I search 8 crystals of space group P-3m1 for a volume per atom of 38.1 Å³, allowing 1.0 Å³. One candidate at a time, I compute the volume per atom with r2SCAN in the unnamed code. The mean atomic mass of each candidate is already known and listed below.

```
candidate  mean atomic mass (u)
CrTe2                    102.40
Be3C2                     10.21
In2O3                     55.53
Cd3C2                     72.25
Os2C3                     83.30
Rb3H                      64.35
SiSn2                     88.50
Ba3As2                   112.37
```

I choose using a trend from earlier results for crystals of space group P-3m1: where the mean atomic mass is higher, the volume per atom is mostly larger as well. I begin with Cd3C2 and get a volume per atom of 15.8 Å³. The value is too low, so the next candidate is Ba3As2, with a higher mean atomic mass of 112.37 u. It yields 38.2 Å³. The result is within the tolerance, so this is the crystal I wanted.